**Locating the pressure at which CaAg2S2 (P-3m1) attains a prescribed refractive index at 193 nm**

For CaAg2S2 (P-3m1), the aim is to find the pressure at which the refractive index at 193 nm comes to 2.647 within 0.007. Calculations with HSE06, carried out in VASP 6.6.1, settle the matter. The calculations, however, can be carried out only at the settings 0, 5, 10 and 20 GPa, and the answer must therefore be sought among these values.

We begin at 0 GPa, where the calculation gives 2.505. Since the first run used a boundary setting and fell short of the target, there was no choice about the direction in which to proceed. The following run, with 10 GPa, gave 2.597.

A straight line through the last two runs reaches the target at about 15.4 GPa. The nearest available setting is 20 GPa, which gives 2.643. That is close enough to 2.647, so no further run is needed.